The target is a density of 8.600 g/cm³ for TaVBe2C2 (P-6m2), within 0.010 g/cm³, and the setting to be found is the biaxial strain in the (10-10) plane. All runs use PBE in VASP 6.6.1. Calculations can be run only at the following settings: -0.75, 0, +0.75 and +1.5 %.

At 0 %, the first calculation gives 8.693 g/cm³. With the result too high, the choice of the next setting follows from the fact that stretching a crystal usually lowers its density. Running +1.5 % gives 8.516 g/cm³. The straight line through the last two points crosses the target at about +0.79 %. Running at +0.75 %, the closest available setting, gives 8.605 g/cm³. With this result inside the tolerance, the search for 8.600 g/cm³ is complete after three runs.